# Finding a crystal with a set work function among films that contain nitrogen

Which of 13 films that contain nitrogen has a work function of 5.250 eV, within 0.060 eV? To answer this, the work function was calculated one candidate at a time using PBEsol in VASP 6.6.1. Earlier calculations provide the mean nearest-neighbour distance of all the candidates, and these values are collected in the following table.

```
candidate       crystal structure                     film  mean nearest-neighbour distance (Å)
HfTiN2(11-20)               P-6m2                    8.9 Å                                2.075
SiC3N4(010)                     –  11 Å, Si at the surface                                1.452
Ca2N(11-20)                     –   9 Å, Ca at the surface                                2.264
TaN(10-10)                  P-62m                   10.5 Å                                2.017
HfTi2N2O(110)                I4mm                    6.5 Å                                2.068
HfTiN(010)                   Cmmm                   14.9 Å                                2.114
TiMo3N2(010)                 Imm2                    8.4 Å                                2.046
Ta2N(110)                I4_1/amd                    7.7 Å                                2.059
Zr5C2N3(100)                 C2/m                   10.9 Å                                2.187
ZrTi5N6(100)                 C2/m                    6.4 Å                                2.080
Ti5MoN6(100)                 C2/m                   13.4 Å                                2.057
GdN(001)                rock salt                   14.8 Å                                2.379
Zr2HfN3(10-10)              P-3m1                   11.1 Å                                2.164
```

For films that contain nitrogen, earlier results indicate that a larger mean nearest-neighbour distance usually goes together with a smaller work function. This helped in deciding which candidate to try.

I started with ZrTi5N6(100), and its work function comes out as 3.082 eV.

The result is too low, which points to a smaller mean nearest-neighbour distance. The next candidate is therefore SiC3N4(010), with a mean nearest-neighbour distance of 1.452 Å, and it gives 5.292 eV.

This is close enough to the target of 5.250 eV, so this crystal is the one that was sought, found after two runs.